We search 12 crystals of space group C2/m for a formation energy of -1.4958 eV/atom, within 0.0500 eV/atom, calculating one candidate after another with PBE+D3(BJ) in GPAW 26.7.0. We already have the mean atomic mass of each candidate, shown below.

| candidate | mean atomic mass (u) |
|---|---|
| NbSbCl8 | 49.8 |
| As2Te2Se | 96.8 |
| Bi4AsTe4Br | 150.1 |
| LiBiCl4 | 59.6 |
| NaInCl4 | 46.6 |
| NbPt2Se6 | 106.3 |
| Sc2Bi2As3I3 | 111.3 |
| InSbS3 | 66.6 |
| ZrHf2Se6 | 102.4 |
| TaWSeS3 | 90.0 |
| ZrPt3Se8 | 109.0 |
| GaAgCl4 | 53.2 |

Among crystals of space group C2/m, a higher mean atomic mass has mostly gone with a higher formation energy in earlier results. That guides which candidate we try.

Starting with InSbS3, we get -0.5005 eV/atom. Above the target, so a lower mean atomic mass is next: NaInCl4 with 46.6 u. Result: -1.4864 eV/atom. So this crystal is the one we were looking for.